## Finding a crystal among crystals that contain silver that has the wanted formation energy

This entry follows a search through 12 crystals that contain silver for a formation energy of −0.21 eV/atom, within 0.05 eV/atom. Each candidate is calculated in turn with PET-OMAD-S+D3(BJ), using UPET 0.3.1.

Earlier calculations have already provided the mean nearest-neighbour distance for all candidates. They are:

```
candidate            mean nearest-neighbour distance (Å)
AlAgSeS (Cc)                                      2.3289
GaAg2BTe3Se (P1)                                  2.3144
Ag3PS4 (Pmn2_1)                                   2.2047
GaAg2BTeSe3 (P1)                                  2.2536
CsRbAgSbCl6 (F-43m)                               2.8116
Cs2LuAgI6 (Fm-3m)                                 3.1323
AlAgSi2N4 (I-4)                                   1.8262
Cs2AgSbCl6 (Fm-3m)                                2.8197
InCd2AgSe4 (I-42m)                                2.5843
Mg2AlAgS4 (I-42m)                                 2.3184
AgGaS2 (I-42d)                                    2.3196
BaAg2S2 (P-3m1)                                   2.6692
```

The choice is guided by earlier results for crystals that contain silver, where the formation energy is mostly lower when the mean nearest-neighbour distance is larger.

A first calculation for AgGaS2 gives a formation energy of −0.57 eV/atom. Too low. We move to a smaller mean nearest-neighbour distance and try Ag3PS4 (2.2047 Å), which gives −0.24 eV/atom. That fits, so the search stops with this crystal.